To find which of 8 sheets that contain chlorine has an ionisation energy of 7.0 eV within 0.1 eV, candidates are calculated singly with r2SCAN+rVV10 in VASP. Geometries were taken from a prior relaxation with rev-vdW-DF2. Earlier calculations give the band gap for every candidate, as listed below.

| candidate | form | band gap (eV) |
|---|---|---|
| CrClO | single layer | 1.51 |
| MnCdCl4 | 2 layers | 3.11 |
| TiCl3 | 2 layers | 0.33 |
| Ni2BrCl3 | single layer | 1.95 |
| Ag2ReCl6 | 2 layers | 1.49 |
| CrCl3 | 2 layers | 2.44 |
| GeSnPCl | 2 layers | 1.16 |
| VClO | single layer | 0.17 |

Among sheets that contain chlorine, a larger band gap has mostly gone with a higher ionisation energy in earlier results. The search uses this to pick the next candidate.

First, GeSnPCl is calculated: 5.7 eV. The result falls short of the target. CrCl3, whose band gap is larger at 2.44 eV, follows and gives 7.4 eV. The last two results, joined by a straight line, point to a band gap of about 2.14 eV. Ni2BrCl3, at 1.95 eV, is the closest left and gives 6.9 eV. The crystal matches the target of 7.0 eV. The search ends after three runs.